Which of 14 crystals of four elements has a band gap of 4.323 eV, within 0.200 eV? The band gap is calculated with WC in SIESTA, one candidate at a time. The mean nearest-neighbour distance of each candidate, known from earlier calculations, is listed below.

| candidate | structure | mean nearest-neighbour distance (Å) |
|---|---|---|
| NaSc2AuO4 | C2/m | 2.060 |
| TiNbV2Si4 | Pmm2 | 2.560 |
| ZrHf2TiO8 | I-4 | 1.975 |
| Al3SbAsP | Imm2 | 2.480 |
| GaIn2Cu3O6 | C2/m | 1.912 |
| AlGa3Bi3P | Cm | 2.569 |
| Hf2TiSnO8 | I-42m | 1.981 |
| Cs2LiGaI6 | P4/mmm | 3.027 |
| KNaNb2O6 | R3 | 2.073 |
| ZrHfMo4N6 | P3m1 | 2.193 |
| ZrHfSi2O8 | I-4m2 | 1.717 |
| La2SiGeO7 | Cm | 1.821 |
| HfCoNiSi2 | C2/m | 2.358 |
| Ba2MnCoO5 | P4/mmm | 2.093 |

Among crystals of four elements, those with a larger mean nearest-neighbour distance have mostly had a smaller band gap in earlier results, and the search uses this. The search starts with KNaNb2O6, which gives 1.891 eV. The result lies below the target, so La2SiGeO7 is tried next, as its mean nearest-neighbour distance is smaller (1.821 Å). It gives 4.204 eV. This meets the target within the tolerance, so the search ends here with this crystal.